# Reaching a target mean nearest-neighbour distance in Ca2H2BrCl (P4mm) through the biaxial strain in the (001) plane

Runs with PBE+D3(BJ) in VASP were used to locate the biaxial strain in the (001) plane at which the mean nearest-neighbour distance of Ca2H2BrCl (P4mm) equals 2.473 Å to within 0.002 Å. We can run the calculations at -3, -2, -1 and 0 % and at no other setting.

The first run is at 0 % and gives 2.504 Å. So far the value is too high. The next setting follows from the fact that stretching a crystal usually moves its atoms apart, which points to -2 %. Its result is 2.483 Å. Drawing a straight line through the last two results gives roughly -3.0 %. The next run is at -3 %, the nearest available setting, and gives 2.473 Å. That meets the target within the tolerance, and the search ends there.